Calculations with PBE in Quantum ESPRESSO are used to find the pressure at which the mean nearest-neighbour distance of ScRu (CsCl type) comes to 2.695 Å, within 0.004 Å. The available runs cover 0, 4, 8, 12 and 16 GPa and nothing in between.

A first run at 0 GPa returns 2.779 Å. So far the result is too high, and pressure usually brings the atoms closer together. That points the search toward 4 GPa, where the value becomes 2.755 Å. That step went the right way but not far enough, so the next run goes further, to 8 GPa. It gives 2.732 Å. The last two results, joined by a straight line, suggest about 14.4 GPa. At 16 GPa, the nearest setting on offer, the value is 2.694 Å. This result falls inside the tolerance, and the search stops here.